Which strain along [100] under uniaxial stress gives ZrIn2F6 (C2/m) the wanted volume per atom

Here is how I found the strain along [100] under uniaxial stress at which ZrIn2F6 (C2/m) has a volume per atom of 19.513 Å³, to within 0.020 Å³. All runs were done with PET-MAD-S 1.6 in UPET. Bear in mind that the calculations can be set up at -2, -1, 0, +1 and +2 % and at no other settings.

At -1 %, the first calculation came out at 19.312 Å³.

The value so far was too low, and since stretching a crystal usually gives it more volume, the next setting had to lie on the side that corrects this. I chose +1 %, which gave 19.502 Å³.

Since this lies within the tolerance, the search was complete after two runs.